## Crystals that contain magnesium screened for a given mean nearest-neighbour distance

Calculations with PBEsol in the unnamed code were run one candidate at a time to find which of 11 crystals that contain magnesium had a mean nearest-neighbour distance of 2.4354 Å, within 0.0300 Å.

Before the search, the mean atomic mass of every candidate was already known. The values are listed here.

```
candidate     structure  mean atomic mass (u)
MgBi2O6        P4_2/mnm                 59.81
LiMg2GaS4         I-42m                 31.69
Mg6AuSb            Amm2                 58.07
MgBr2            rutile                 61.37
Mg2Sc6C           Fm-3m                 36.71
Mg2Ag          P6_3/mmc                 52.16
MgNiSb     half-Heusler                 68.25
MgV2O4           spinel                 27.17
MgZnTe2          Pmc2_1                 86.22
Lu3MgO            Pm-3m                113.04
MgZn4O5            Imm2                 36.58
```

The choice of the next candidate followed earlier results for crystals that contain magnesium, in which a higher mean atomic mass was mostly accompanied by a larger mean nearest-neighbour distance. MgZnTe2 was taken first, and its mean nearest-neighbour distance came out at 2.6684 Å. That was too high, so a crystal with a lower mean atomic mass came next: MgNiSb, whose mean atomic mass was 68.25 u. It gave 2.6023 Å. With the result too high, we chose Mg2Ag, whose mean atomic mass of 52.16 u was lower. Its calculation gave 2.8211 Å. Mg2Ag did not follow the rule of thumb, and its result ended further from the target. The mean atomic mass therefore did not fully decide the outcome, and we carried on. Because the last result was too high, MgV2O4, with a lower mean atomic mass of 27.17 u, was calculated next and gave 1.9648 Å. From the last two results, a linear estimate pointed to a mean atomic mass of about 40.90 u. Among the remaining candidates, Mg2Sc6C was closest, with 36.71 u, and its result was 2.4548 Å. This was the crystal we had been looking for, and the search ended there.